For WMoC (Pca2_1), the strain along [001] under uniaxial stress is changed until the transverse strain is -0.5 %, within 0.1 %. All runs are done with PBEsol in VASP 6.6.1. Only the values -1.6, -0.8, +0.8 and +1.6 % can be sampled in the calculations.

The starting point is +0.8 %. It gives -0.2 %. The last value was too high. It is known that a crystal that is stretched in one direction usually shrinks across it. This points to +1.6 % as the next setting. The run gave -0.5 %. This result lies close enough to the target of -0.5 %. The search stops after two runs.